# Locating the biaxial strain in the (001) plane at which BeIBr (Ima2) attains a given volume per atom

The aim was to find the biaxial strain in the (001) plane for which BeIBr (Ima2) has a volume per atom of 30.19 Å³, to a tolerance of 0.06 Å³. Calculations were carried out with r2SCAN+D3(BJ) in VASP. Runs are available at -3.6, -2.4, -1.2 and 0 % and at no other settings.

The first run was performed at 0 % and gave 31.01 Å³.

The current result was too high, and given that stretching a crystal usually gives it more volume, the appropriate next setting was -1.2 %. This run returned 30.60 Å³.

From a linear estimate through the last two runs, the target should be reached at roughly -2.4 %. At -2.4 %, the closest accessible setting, the value was 30.17 Å³.

The result is within the tolerance, and no further runs were needed. In total the search took three runs.